We want the biaxial strain in the (0001) plane at which the band gap of HfSiO4 (P-6m2) comes to 6.312 eV, give or take 0.020 eV, and we are finding it with HSE06@PBE in GPAW 26.7.0. For the geometry, we relied on structures relaxed earlier with PBEsol. The available settings are -4.5, -3, -1.5 and 0 %, and nothing in between can be run.

Starting from 0 %, we get 6.381 eV. A value that is too high from the very end of the range narrows things down to one side. Our next run therefore used −3 %, and it returned 6.173 eV. From the last two points, a straight line hits the target at roughly −1.0 %. The closest setting on offer is −1.5 %, with a result of 6.308 eV. The target is reached at −1.5 %, with a result of 6.308 eV. In all, the search needed three runs.